Question: at which strain along [100] under uniaxial stress does the band gap of TaNbO5 (Pm) reach 1.753 eV, within 0.006 eV? We answer it with calculations using PBEsol in VASP. The available settings are -1, 0, +1 and +2 %. There are no runs at any other setting.

Starting point: 0 %, which gives 1.763 eV.

That is too high, and one run does not tell us which way to go. So a second run at +1 %: it gives 1.813 eV.

The result moved away from the target. So we try -1 % instead, on the opposite side: 1.749 eV.

Inside the tolerance. The search finishes after three runs.